**A search among films with (11-20) faces for a target ionisation energy**

Which of 10 films with (11-20) faces has an ionisation energy of 5.14 eV, within a tolerance of 0.10 eV? To answer this, the ionisation energy of individual candidates is calculated in turn with PBE0@PBE in GPAW 26.7.0. The calculations were performed on crystal structures that had first been relaxed with PBE. Values of the band gap, obtained in earlier calculations, are available for all candidates and are given below.

```
candidate         crystal structure    film  band gap (eV)
GaP(11-20)                     R-3m   7.8 Å            2.3
Mg3TeSeS(11-20)                P3m1   6.4 Å            3.8
AlGaInN3(11-20)                P3m1   9.9 Å            2.6
Li2ZnCdP2(11-20)                R3m   6.3 Å            2.2
NaLaSeO(11-20)                  R3m  16.0 Å            3.2
Sr2ClF3(11-20)                  R3m   6.3 Å            6.9
AlInAs2(11-20)                  R3m   8.4 Å            2.5
SrPbCl4(11-20)                 R-3m  10.0 Å            6.0
BN(11-20)                  wurtzite  12.8 Å            6.2
CdPbSeS(11-20)                  R3m  10.6 Å            3.0
```

The choice of candidates draws on earlier results for films with (11-20) faces, which indicate that a larger band gap mostly goes together with a higher ionisation energy.

The calculation for AlGaInN3(11-20), taken first, gives 6.50 eV. The result is above the target, which points to a crystal with a smaller band gap. For Li2ZnCdP2(11-20), with a band gap of 2.2 eV, the value obtained is 5.16 eV. The result matches the target of 5.14 eV within the tolerance, so this crystal is identified as the one sought.